The search covers 17 crystals that contain tungsten. Target: a bulk modulus of 187.7 GPa, within 8.0 GPa. Each candidate is calculated in turn, with PET-OMat-S in UPET. Earlier calculations supply the volume per atom for each candidate. The table below gives them.

<table>
<tr><th>candidate</th><th>volume per atom (Å³)</th></tr>
<tr><td>Cr7W6 (R-3m)</td><td>13.774</td></tr>
<tr><td>TaNbW2C4 (P2/m)</td><td>10.896</td></tr>
<tr><td>TiVW2 (P2/m)</td><td>15.513</td></tr>
<tr><td>VWCN (P2/m)</td><td>9.597</td></tr>
<tr><td>Hf2CrWN2 (P4mm)</td><td>12.631</td></tr>
<tr><td>TiIr2WO8 (Cmm2)</td><td>11.261</td></tr>
<tr><td>Fe2NiW2 (Cmmm)</td><td>12.754</td></tr>
<tr><td>Ta3Co7W3 (R3m)</td><td>13.217</td></tr>
<tr><td>MgWN2 (P6_3/mmc)</td><td>9.886</td></tr>
<tr><td>AlCo4W (F-43m)</td><td>11.800</td></tr>
<tr><td>TiWGe (P-62m)</td><td>15.924</td></tr>
<tr><td>Ga4W (Immm)</td><td>17.528</td></tr>
<tr><td>ZrTi2WSi4 (Pm)</td><td>15.320</td></tr>
<tr><td>NbW2Mo2 (Fmm2)</td><td>16.387</td></tr>
<tr><td>HfNbWC3 (P3m1)</td><td>11.425</td></tr>
<tr><td>Ta4Co2WMo (P4/nmm)</td><td>15.764</td></tr>
<tr><td>Ti2InW (P4/mmm)</td><td>17.731</td></tr>
</table>

Earlier results cover crystals that contain tungsten. In these, the bulk modulus is mostly lower where the volume per atom is larger. The search uses this as a guide. The search starts with Cr7W6. The result is 245.9 GPa. The result is too high. Next is TiWGe, with a larger volume per atom (15.924 Å³). It gives 185.2 GPa. This is the crystal that was looked for. The search took two runs.